**On the biaxial strain in the (001) plane needed for a given density in Ta2O5 (Pmm2)**

Which biaxial strain in the (001) plane gives Ta2O5 (Pmm2) a density of 8.44 g/cm³, within 0.02 g/cm³, is determined here by calculations with PBE in VASP. Runs could be performed at -2, -1, 0, +1 and +2 % and at no other settings.

To begin with, a run at +1 % gives 8.10 g/cm³. Here the value was too low, and stretching a crystal usually lowers its density. The next setting chosen on that basis was 0 %, giving 8.21 g/cm³. By a linear estimate from the last two runs, the target lies at about -2.1 %. At -2 %, the nearest setting available, the value is 8.43 g/cm³. The result falls within the tolerance, which concluded the search.

For reference, the following table gathers every run described above in the sequence in which it was made.

| strain (%) | density (g/cm³) |
|---|---|
| 1 | 8.10 |
| 0 | 8.21 |
| -2 | 8.43 |